I looked for one of 13 crystals of space group Cmmm with a mean nearest-neighbour distance of 2.24 Å within 0.02 Å, calculating the candidates one by one with PBE in VASP. The table below lists each candidate together with its mean atomic mass, known beforehand.

```
candidate,mean atomic mass (u)
SiCO4,17.3
Ge3SnO8,38.7
LaTaO4,64.0
ZrHf2TiN4,69.0
Co3RuSi8,41.9
TiTeO4,39.9
Lu2YAl3O9,44.3
TaInO4,60.0
IrRuO4,59.5
Fe4PdRu,71.8
TaNiO4,50.6
Zr2HfTiN4,58.1
Sr2I2O,89.0
```

Among crystals of space group Cmmm, a higher mean atomic mass usually goes with a larger mean nearest-neighbour distance, at least in earlier results. That steered which candidates I picked.

I started with TaInO4, which came out at 2.02 Å. With the result too low, I turned to Fe4PdRu, which has a higher mean atomic mass (71.8 u), and obtained 2.47 Å. Fitting a straight line to the last two results gives a mean atomic mass of 65.8 u or so for the target. Among the rest, LaTaO4 is closest at 64.0 u, and its value came to 2.07 Å. A linear estimate based on the last two runs points to a mean atomic mass of about 67.3 u, so I took ZrHf2TiN4, whose mean atomic mass of 69.0 u is the nearest remaining. It gave 2.22 Å. So this is the crystal in question, and the search ended after four runs.